# Finding a suitable Young's modulus among crystals of space group P-6m2

Which of 9 crystals of space group P-6m2 has a Young's modulus of 375.6 GPa, within 10.0 GPa? The Young's modulus was calculated for one candidate at a time with MACE-MPA-0 in MACE.

Earlier calculations provide the volume per atom for every candidate, as given in the following table.

| candidate | volume per atom (Å³) |
|---|---|
| Ti4AlCdC2 | 14.5 |
| MgScAu6 | 18.2 |
| HfNbNi6 | 12.7 |
| Nb2SeS | 16.6 |
| ZrHf5N6 | 11.8 |
| In2CuGeO6 | 12.1 |
| Na2LiSbO4 | 13.4 |
| PtIr9 | 14.6 |
| InAu6Sn | 19.4 |

The selection is guided by earlier results for crystals of space group P-6m2: in these, a larger volume per atom mostly goes with a lower Young's modulus.

For PtIr9, the first candidate, the calculated Young's modulus is 361.5 GPa. The value lies below the target. Na2LiSbO4, whose volume per atom is smaller at 13.4 Å³, is therefore calculated next and gives 42.0 GPa. Contrary to the rule of thumb, the result for Na2LiSbO4 moved away from the target, so the volume per atom is evidently not the only factor. The search continues. The next candidate is In2CuGeO6, selected for its smaller volume per atom of 12.1 Å³, since the previous value was too low. Its result is 101.5 GPa. To raise the result, a candidate with a smaller volume per atom is needed. ZrHf5N6, at 11.8 Å³, gives 375.8 GPa. This crystal meets the target within the tolerance and is the one sought.